Data on crystals of space group Pmma: selection by minimum direct gap

A crystal with a minimum direct gap of 5.842 eV, to within 0.200 eV, is to be found among 8 crystals of space group Pmma. Each candidate is calculated in turn with HSE06 in VASP. Relaxation of the crystal structures had been carried out with PBE in advance. The candidates are listed below together with their known mean atomic mass.

```
candidate  mean atomic mass (u)
SnSiO4                    35.13
Li2BiSbO4                 51.08
TiSiO4                    23.32
GaInCu2O4                 46.95
HfSiO4                    45.10
SiGeO4                    27.45
ZnGeSnO4                  45.82
ZnCdSnO4                  51.50
```

In the earlier results for crystals of space group Pmma, the minimum direct gap was mostly smaller for crystals whose mean atomic mass is higher. This trend guided the order in which candidates were examined.

First, GaInCu2O4 is calculated, giving a minimum direct gap of 1.800 eV. A crystal with a lower mean atomic mass is required, as the last value is too low. SiGeO4, whose mean atomic mass is 27.45 u, yields 5.826 eV. The target of 5.842 eV is matched within the tolerance by this crystal, and the search was closed after two runs.